For BN (P6_3/mmc), the strain along [11-20] under uniaxial stress is sought at which the minimum direct gap equals 3.130 eV to within 0.008 eV. The calculations employ LDA and were run in SIESTA 5.4.2. The available settings are limited to -2.4, -1.2, 0, +1.2 and +2.4 %, and calculations at intermediate values are not possible.

The initial run was made at 0 % and produced 3.177 eV.

To determine the direction of change, given that the value is too high, a second run was made at +2.4 %. It produced 3.080 eV.

On a straight-line estimate through the last two results, the target lies at about +1.2 %. The next run was therefore made at +1.2 %, the nearest possible setting, and gave 3.132 eV.

The target of 3.130 eV is thus reached at +1.2 %, where the value is 3.132 eV.